For AlB3N4 (Imm2), the maximum zone-centre phonon frequency without LO shift depends on pressure. The aim is a value of 1543.03 cm⁻¹, within 1.00 cm⁻¹. The calculations are done with PET-MAD-S 1.6+D3(BJ) in UPET 0.3.1. The settings at which a calculation may be performed are restricted to 0, 1.5, 3 and 4.5 GPa.

The first run is at 3 GPa. It gives 1554.96 cm⁻¹. Too high so far. One point cannot show the trend. The next run is at 4.5 GPa, and it gives 1563.19 cm⁻¹.

The last two runs give a straight line. That line hits the target at roughly 0.8 GPa. So the next run is at 1.5 GPa. It yields 1550.95 cm⁻¹. A straight line through the last two runs reaches the target at about −0.4 GPa. The nearest available setting is 0 GPa. It gives 1542.35 cm⁻¹. The target is 1543.03 cm⁻¹, and this is within the tolerance. We stop here.